## Screening of crystals of space group Pm-3m that contain nitrogen by Young's modulus

Which of 13 crystals of space group Pm-3m that contain nitrogen has a Young's modulus of 141.5 GPa, within 6.0 GPa? The Young's modulus is calculated for one candidate at a time, with MACE-MPA-0 in MACE 0.3.16. The following table lists the candidates together with their volume per atom, taken from earlier calculations.

| candidate | volume per atom (Å³) |
|---|---|
| Ca3SbN | 23.07 |
| Sc4CN3 | 11.99 |
| HfNb3N4 | 11.22 |
| Ca3BiN | 23.83 |
| Ca3AsN | 21.65 |
| Nb4CN3 | 11.08 |
| In4CN3 | 12.98 |
| ZnCo3N | 10.39 |
| Ca3PN | 21.31 |
| La4As3N | 27.28 |
| Nb3AlN4 | 10.69 |
| La3ScN | 27.55 |
| La4AsN3 | 21.54 |

A trend known from earlier results for crystals of space group Pm-3m that contain nitrogen was used: a larger volume per atom mostly goes with a lower Young's modulus. For the first candidate, Nb4CN3, a value of 226.9 GPa is found. The last value lies above the target. Moving to a larger volume per atom, La4AsN3 (21.54 Å³) is calculated, and 140.4 GPa is obtained. The target of 141.5 GPa is matched within the tolerance by this crystal, and the search was closed after two runs.